The mean nearest-neighbour distance of ZrTa6C7 (C2/m) is calculated at several values of biaxial strain in the (001) plane with PET-MAD-S 1.6 in UPET, until it reaches 2.244 Å to within 0.001 Å. Calculations are available only at 0, +1, +2 and +3 %.

At 0 %, the first calculation gives 2.229 Å. At this stage the result is too low. It is known that stretching a crystal usually moves its atoms apart, so the search moved to +2 %, which gave 2.244 Å. This lies within the tolerance, so the search ends here.